We run VASP with PBEsol on W4MoC5 (Cm) and change the pressure until the lattice parameter a lands on 7.551 Å, within 0.006 Å. We can only run calculations at 0, 5, 10 and 20 GPa, so those are the settings we have to work with.

Our first try is at 5 GPa, and it comes out at 7.534 Å. Right now we are too low. Here the physics helps: pressure usually shortens the lattice parameters. That points us to 0 GPa, which gives 7.562 Å. We end up stuck between 0 GPa and 5 GPa. They are neighbours, and 7.551 Å lies between their results, yet neither is within the tolerance. 0 GPa comes closest with 7.562 Å. A straight line between the two puts the target at roughly 2.0 GPa.